## Target mean nearest-neighbour distance for Al3Rh (Cu3Au type) and the thickness of a film with (111) faces that gets there

Aim: find the thickness of a film with (111) faces at which Al3Rh (Cu3Au type) has a mean nearest-neighbour distance of 2.6576 Å, within 0.0030 Å. The runs use PBEsol in VASP. For reference, the available settings are 4.4, 6.7, 8.9 and 11.1 Å, and no others.

The first run, at 8.9 Å, gives 2.6274 Å. That is too low, and one run does not show which way to go, so a second run is made at 4.4 Å. It gives 2.6754 Å. Since the results at 4.4 Å and 8.9 Å bracket the target, we try 6.7 Å, which lies between them, and get 2.6558 Å. That is within the tolerance of the target, so the search stops here after three runs.